The question is which biaxial strain in the (0001) plane brings the mean nearest-neighbour distance of NbCrSiC (R3m) to 2.188 Å, within 0.001 Å. It is answered with PET-OMat-S in UPET 0.3.1. Values are available at -2, -1, 0, +1 and +2 %. Other settings have no entries.

The search begins at -2 %, with a result of 2.184 Å. Because stretching a crystal usually moves its atoms apart, a value that is too low calls for a move to 0 %. The run with 0 % gives 2.193 Å. A linear estimate places the target at about -1.1 %. So the next run is at -1 %, which gives 2.188 Å. This is within the tolerance. The search ends here.